Finding the strain along [0001] under uniaxial stress at which Cu3SeS2 (P-6m2) reaches a target volume per atom

For Cu3SeS2 (P-6m2), which strain along [0001] under uniaxial stress brings the volume per atom to 17.38 Å³? We accept a result within 0.03 Å³. Calculations are done with PBEsol, using VASP. The available settings are -2.4, -1.2, 0, +1.2 and +2.4 %. No other values can be run.

Starting at 0 % gives 17.30 Å³. We try +1.2 % next, because the value is too low and stretching a crystal usually gives it more volume. The run gives 17.44 Å³. The neighbours 0 % and +1.2 % enclose the target of 17.38 Å³. Still, neither result is within the tolerance. The best available setting is +1.2 %, with 17.44 Å³. A linear estimate places the target at roughly +0.7 %.